The question addressed by these PBEsol calculations in the unnamed plane-wave code is at which share of Te replaced by Se the maximum zone-centre vibration frequency of AlAgTe2 (I-42d) equals 352.17 cm⁻¹, within a tolerance of 2.00 cm⁻¹. Only the settings 0, 50, 75 and 100 % were available for the runs.

Starting from 0 %, the first result is 311.35 cm⁻¹. The opening run sat at one end of the available settings, and the value it produced was too low. The remaining candidates all lie on one side, so 50 % comes next. Its result is 338.27 cm⁻¹. A linear estimate from the last two results places the target near 76 %, so the next run is at 75 %, the closest available setting. It yields 348.02 cm⁻¹.

The last step went in the right direction but not far enough, so the next run is at 100 %, further on. It gives 352.42 cm⁻¹. This is within the tolerance of the target, so the search ends here. If one interpolates between the runs, 352.17 cm⁻¹ is obtained exactly at approximately 98.6 %.